Which of 15 crystals of space group P2_13 has a density of 4.5 g/cm³, within 0.4 g/cm³? The density is calculated for one candidate at a time with PBEsol in VASP 6.6.1. The mean atomic mass of each candidate is already known and is listed below.

| candidate | mean atomic mass (u) |
|---|---|
| Fe3NiSi | 50.86 |
| SnSeO | 71.23 |
| PbSeO | 100.72 |
| GeSeO | 55.87 |
| NiGe | 65.66 |
| GaAu | 133.35 |
| PdTeSe | 104.33 |
| PdSbSe | 102.38 |
| NiSi | 43.39 |
| NaIO3 | 39.58 |
| Na3AsSe3 | 54.40 |
| MgPt | 109.69 |
| BaPtP | 121.13 |
| NaClO3 | 21.29 |
| LiPt | 101.01 |

Within crystals of space group P2_13, earlier work shows that a higher density is mostly found together with a higher mean atomic mass, and candidates are chosen accordingly. Starting with LiPt, one obtains 12.9 g/cm³. The value lies above the target, so NaClO3, whose mean atomic mass of 21.29 u is lower, is calculated next, giving 2.5 g/cm³. From the last two results, a linear estimate suggests a mean atomic mass of about 36.62 u. The remaining candidate nearest to this is NaIO3 (39.58 u), giving 4.2 g/cm³. The result falls within the tolerance of the target, so this is the crystal being sought.